The aim was to find the pressure that brings the volume per atom of CrB (I4_1/amd) to 8.120 Å³, within a tolerance of 0.020 Å³, on the basis of PBEsol calculations carried out in Quantum ESPRESSO. Runs can be carried out only at 0, 5, 10 and 15 GPa, with no intermediate settings.

At 15 GPa, the initial run returns 7.790 Å³. With the current value too low, the choice of the next setting follows from the fact that pressure lowers the volume per atom. Accordingly, 5 GPa is calculated next and yields 8.008 Å³. A straight line through the last two runs reaches the target at about −0.1 GPa. The nearest available setting is 0 GPa, which gives 8.130 Å³. With this result inside the tolerance, the search stops, having taken three runs in total.